Search for the thickness of a film with (110) faces at which GaAs (zinc blende) reaches a target band gap

The thickness of a film with (110) faces at which the band gap of GaAs (zinc blende) equals 0.861 eV within 0.040 eV is sought. Calculations are carried out with PBE in VASP. No setting other than 4.1, 8.2, 12.2 and 16.3 Å can be used in a run.

The first run is made at 8.2 Å and gives 1.076 eV. The value obtained so far lies above the target. To determine the direction in which to proceed, a run at 4.1 Å is added, and 1.492 eV is obtained. The last step went in the wrong direction, so the next run is made on the other side, at 12.2 Å. It gives 0.862 eV. The target is thereby met within the tolerance, so no further runs are made.